## Screening point defects in crystals that contain zinc for a target substitution energy

The search covers 10 point defects in crystals that contain zinc and looks for a substitution energy of -1.13 eV within 0.10 eV. Each candidate is calculated in turn with PBEsol in VASP.

From earlier calculations, the candidates have the following values of change in volume per atom:

| candidate | crystal structure | defect | change in volume (%) |
|---|---|---|---|
| Mg3Zn5O8 | Pm | La-doped, cell of 32 atoms | 4.608 |
| MgZn2S3 | P3m1 | Se-doped, cell of 48 atoms | 0.617 |
| Zn3Hg3SeS5 | P3m1 | Ga-doped, cell of 36 atoms | 1.086 |
| ZnCdSn2O6 | R3 | Cr-doped, cell of 40 atoms | -1.622 |
| Mg3Zn3Se5O | R3 | In-doped, cell of 24 atoms | 2.261 |
| Zn3P2S8 | P-4n2 | Ga-doped, cell of 26 atoms | 2.558 |
| ZnSiP2 | R3m | O-doped, cell of 28 atoms | -3.342 |
| MgZn3O4 | P3m1 | Ag-doped, cell of 32 atoms | 1.657 |
| ZnSnO3 | R-3 | Cu-doped, cell of 40 atoms | -0.190 |
| MgZn2CdS4 | P3m1 | Al-doped, cell of 32 atoms | -0.315 |

Among point defects in crystals that contain zinc, earlier results show that a larger change in volume per atom mostly goes with a higher substitution energy. This guides the choice of candidates.

First, Al-doped MgZn2CdS4 is calculated. Its substitution energy is 0.17 eV. Next, with a smaller change in volume per atom: Cr-doped ZnCdSn2O6 (-1.622 %), giving 0.15 eV. The result lies above the target, so the search moves to a smaller change in volume per atom. O-doped ZnSiP2, at -3.342 %, gives -2.76 eV. The search ended without a match. Based on the results so far and the search rule, the wanted crystal should have a change in volume per atom between -3.342 % and -1.622 %, but no untried candidate falls in that range. The closest result was that of Cr-doped ZnCdSn2O6, at 0.15 eV.